We look for a crystal among 8 crystals with the zinc-blende structure with an elastic constant C11 of 127.69 GPa, to within 3.00 GPa. Each run covers one candidate, with AM05 in SIESTA 5.4.2.

Earlier calculations have already provided the mean nearest-neighbour distance of every candidate:

```
candidate  mean nearest-neighbour distance (Å)
GaP                                     2.3695
CuBr                                    2.4505
InAs                                    2.6589
HgS                                     2.5739
AgBr                                    2.6988
InN                                     2.1777
AlP                                     2.3788
InP                                     2.5639
```

For crystals with the zinc-blende structure, earlier results link a larger mean nearest-neighbour distance mostly to a lower elastic constant C11. The next candidate is chosen accordingly. The first candidate is CuBr, with an elastic constant C11 of 56.85 GPa. This is too low, so next is a crystal with a smaller mean nearest-neighbour distance: InN, with 2.1777 Å. It gives 157.11 GPa. Above target. The next candidate, GaP, has a larger mean nearest-neighbour distance of 2.3695 Å and gives 134.59 GPa. A straight line through the last two results puts the target at a mean nearest-neighbour distance of about 2.4283 Å. Of the remaining candidates, AlP comes nearest (2.3788 Å) and gives 125.81 GPa. With the target, 127.69 GPa, met, this is the crystal sought. The search ends after four runs.